The aim is to find the strain along [100] under uniaxial stress at which Na3HF2 (C2/m) has a volume per atom of 12.761 Å³, within 0.010 Å³. The volume per atom is calculated with PET-OMAD-S in UPET 0.3.1. Runs are possible only at the following settings: -1.6, -0.8, 0, +0.8 and +1.6 %.

A first calculation at +0.8 % gives 12.927 Å³. With the result too high, the search turns to the side indicated by physics: stretching a crystal usually gives it more volume. Accordingly, 0 % is run next and returns 12.859 Å³. A straight line through the last two runs reaches the target at about -1.15 %. The nearest available setting is -0.8 %, which gives 12.792 Å³. Still short of the target, so the setting is pushed further to -1.6 %. Result: 12.726 Å³. The target of 12.761 Å³ lies between the results for -1.6 % and -0.8 %, two neighbouring settings, but neither result is within the tolerance. The search ends without a match. The closest result is 12.792 Å³, from -0.8 %. A straight line between the two results reaches 12.761 Å³ at about -1.18 %.